The formation energy of crystals that contain niobium and the search for a target value

This part of the report searches 13 crystals that contain niobium for one with a formation energy of −2.530 eV/atom, within 0.100 eV/atom, and the formation energy of each candidate is calculated in turn with PBE in CP2K.

For each of the candidates, the mean nearest-neighbour distance had already been calculated previously, and the values are listed below.

```
candidate     structure  mean nearest-neighbour distance (Å)
TaNbMo2C2          P3m1                                 2.15
TaNbAsP            Imm2                                 2.56
Zr2NbV2Re          C2/m                                 2.78
TiNbAl3PtRu4       Amm2                                 2.58
Na2TaNbO6           R-3                                 2.08
Ca2ScNbO6          Pmm2                                 2.02
TaNbN2            P-3m1                                 2.21
NbWMo2             P2/m                                 2.76
NbAl6W           P4/mmm                                 2.72
Nb2O5              Pbam                                 1.86
TiNbGe2            Cmmm                                 2.63
Ti6TaNbSi8         Pmm2                                 2.60
ZrHfNb3CN4         Imm2                                 2.23
```

Among crystals that contain niobium, previous results suggest that when the mean nearest-neighbour distance is larger, the formation energy is mostly higher too, so this relation was used to select candidates. The first candidate is NbAl6W, whose formation energy comes out as −0.268 eV/atom. Because the last result is too high, Na2TaNbO6 was taken next, as its mean nearest-neighbour distance of 2.08 Å is smaller, and the calculation gives −2.599 eV/atom. This meets the target of −2.530 eV/atom within the tolerance, so the search ends with this crystal after two runs.